## Search among crystals of space group P2_1/m for a target band gap

This search covers 11 crystals of space group P2_1/m. It looks for a band gap of 2.03 eV, within 0.20 eV. Each run is a GLLB-SC calculation in GPAW for a single candidate. The crystal structures had been relaxed with r2SCAN before these calculations. The following table gives each candidate with its mean atomic mass, known beforehand.

```
candidate	mean atomic mass (u)
Ge2SiN4	33
Si2PbN4	46
Ag2CO3	46
YInN2	58
YScO3	36
HfSi2N4	42
Ba2GeTe2Se2	109
ZrSi2N4	29
HfTiSe4	90
Si2SnN4	33
Si2GeN4	26
```

For crystals of space group P2_1/m, earlier results link the mean atomic mass to the band gap. A higher mean atomic mass mostly means a smaller band gap. Candidates are chosen accordingly. The first candidate is YInN2. Its band gap comes out as 1.50 eV. The value lies below the target. So the next candidate should have a lower mean atomic mass. Si2PbN4 is chosen, at 46 u. Its result is 2.09 eV. With 2.09 eV, Si2PbN4 matches the target of 2.03 eV. No further candidates are calculated.